Using VASP with HSE06, I determine which of 13 crystals of space group C2/m has a band gap of 1.9 eV, to within 0.2 eV, by calculating one candidate after another. I took the crystal structures from a previous relaxation with LDA.

For every candidate I already have the mean atomic mass:

| candidate | mean atomic mass (u) |
|---|---|
| AlInCu2O4 | 42 |
| Mn2P2O7 | 26 |
| ScInCu2O4 | 44 |
| Si5Sn | 43 |
| Si5Ge | 36 |
| HfSi3O8 | 33 |
| Sr2ZrHfS4O2 | 61 |
| Li2MnO3 | 19 |
| TiO2 | 27 |
| Si3Ge | 39 |
| In2Ge2O7 | 44 |
| Ge4Te2SeS | 82 |
| Li2TaSbN4 | 47 |

Guide for the search: among crystals of space group C2/m, earlier results show that a higher mean atomic mass mostly comes with a smaller band gap.

I start with AlInCu2O4. Its band gap comes out as 2.5 eV. Since the result exceeds the target, I choose Li2TaSbN4, with a higher mean atomic mass of 47 u. It yields 1.8 eV. With this crystal the target is met, and I end the search after two runs.